Screening crystals of four elements by Debye temperature

Which of these 12 crystals of four elements reaches a Debye temperature of 169.1 K, to within 20.0 K? To find out, we run MACE-MPA-0 calculations in MACE, one crystal after another.

Earlier calculations give the mean nearest-neighbour distance of all candidates, collected in the following table.

```
candidate    structure  mean nearest-neighbour distance (Å)
ZrHfNb2O8           P2                                 2.02
AlIn2RuO6          R-3                                 1.98
Co5Pd3SiGe3       P3m1                                 2.42
Ti2VSi4Ge2        C222                                 2.55
TiSi2SnO8         Immm                                 1.84
NiCuAg4Sb2        Pmm2                                 2.80
Bi2SbAs5Te6         Pm                                 2.84
Al2In2SbP3          Pm                                 2.48
Al3In2As2P3         Cm                                 2.43
ZrSi3Ge2N8          Pm                                 1.79
LaZn2SbO6          R-3                                 2.06
La3Y3Ta2O14         C2                                 2.13
```

Previous results for crystals of four elements show Debye temperature mostly decreasing as mean nearest-neighbour distance increases, so the candidates are chosen with that in mind.

For Al2In2SbP3, the first candidate, we get 296.3 K. Too high, so we pick a candidate with a larger mean nearest-neighbour distance. NiCuAg4Sb2 has 2.80 Å and gives 165.2 K. That meets the target: NiCuAg4Sb2 gives 165.2 K. The search took two runs.